This search covers 8 crystals of the Cu3Au type, and the aim is a degree of spin polarisation near the Fermi level of 47 % within 2 %. Candidates are calculated one by one with r2SCAN in GPAW. Structures used here come from an earlier relaxation with PBE. The following table gives the mean atomic mass of each candidate, which is already known.

| candidate | mean atomic mass (u) |
|---|---|
| AlNi3 | 50.77 |
| Fe3Ni | 56.56 |
| Fe3Pd | 68.49 |
| Ni3Pt | 92.79 |
| NiPt3 | 160.98 |
| TiAg3 | 92.87 |
| VAg3 | 93.64 |
| FePt3 | 160.27 |

Guiding the choice is a trend seen in earlier results for crystals of the Cu3Au type, where a higher mean atomic mass mostly goes with a lower degree of spin polarisation near the Fermi level. A first calculation, for Ni3Pt, yields a degree of spin polarisation near the Fermi level of 75 %. The value lies above the target, so the search turns to a higher mean atomic mass and takes FePt3, at 160.27 u. This gives 22 %. This is too low, so a crystal with a lower mean atomic mass is next: VAg3, with 93.64 u. It gives 19 %. Moving away from the target, the result for VAg3 goes against the rule of thumb, and the mean atomic mass is evidently not all that counts. The search goes on. Since the result is below the target, the next candidate has a lower mean atomic mass. The choice is TiAg3 (92.87 u), which gives 48 %. Here the search stops, since this crystal meets the target within the tolerance.